The minimum direct gap of 14 films that contain oxygen is calculated one candidate after another with PBEsol in VASP 6.6.1, until one is within 0.10 eV of 2.72 eV. From earlier calculations, the mean nearest-neighbour distance of each candidate is known. The values are given in the following table.

```
candidate         crystal structure                   film  mean nearest-neighbour distance (Å)
V2Cd2O7(110)                   C2/m                 10.9 Å                                1.803
Ca4P2O(100)                  I4/mmm                  8.9 Å                                2.508
LaLuY2O6(010)                    Cm                  5.5 Å                                2.153
Mg2ZnO3(001)                 I4/mmm                 12.7 Å                                2.098
Li4SiGeO6(010)                   Cm                  9.5 Å                                1.745
ScTaO4(100)                   I-4m2                  5.9 Å                                1.931
ZnBe3O4(110)                   Amm2                  3.9 Å                                1.575
Hf3Sn3S10O2(110)                  –  8 Å, O at the surface                                2.316
AlGaCu2O4(10-10)              P-3m1                  7.6 Å                                1.860
YAuO2(10-10)               P6_3/mmc                 15.3 Å                                2.056
MgO2(11-20)                    R-3m                  4.8 Å                                1.649
LiGaO2(001)                P4_12_12                  4.8 Å                                1.823
ZnSiO3(001)                    C2/m                 11.0 Å                                1.770
Cs2O(11-20)                    R-3m                 18.6 Å                                2.727
```

For films that contain oxygen, earlier results indicate that the minimum direct gap is mostly smaller when the mean nearest-neighbour distance is larger. This rule guided the next choice.

The first calculation is for ZnSiO3(001) and gives 2.87 eV.

Too high a value calls for a larger mean nearest-neighbour distance. The next candidate, LiGaO2(001) with 1.823 Å, gives 2.61 eV.

Too low a value calls for a smaller mean nearest-neighbour distance. The next candidate, V2Cd2O7(110) with 1.803 Å, gives 2.71 eV.

With this result the search is complete: this crystal is the one required.